Which pressure gives AlGa2P2N (Imm2) a volume per atom of 17.42 Å³? We accept results within 0.10 Å³. The calculations use SevenNet with SevenNet-0. The choice is limited to 0, 5, 10 and 20 GPa. A run at a setting in between is not possible.

Our first calculation is at 20 GPa. It yields 14.55 Å³. From physics we know that pressure lowers the volume per atom. The current value is too low, so we move to 5 GPa. The result is 16.44 Å³. By a straight line through the last two runs, the target lies near -2.8 GPa. The nearest setting is 0 GPa. It yields 17.36 Å³. The value matches 17.42 Å³ within the tolerance, and no further run is needed.